**The minimum direct gap of Sc4Al3N7 (R-3m) as a function of biaxial strain in the (0001) plane**

We search for the biaxial strain in the (0001) plane that brings the minimum direct gap of Sc4Al3N7 (R-3m) to 1.796 eV, with a tolerance of 0.020 eV. Each run uses r2SCAN in VASP. The calculations can be set up for the following settings and no others: -4.5, -3, -1.5 and 0 %.

A first run at 0 % returns 2.074 eV. The first result, taken at an end of the range, was too high. This leaves only one direction open. Running with -1.5 % gives 1.938 eV.

A straight line through the last two runs reaches the target at about -3.1 %. The nearest available setting is -3 %, which gives 1.783 eV. The result lies within the tolerance, and the target of 1.796 eV is met after three runs.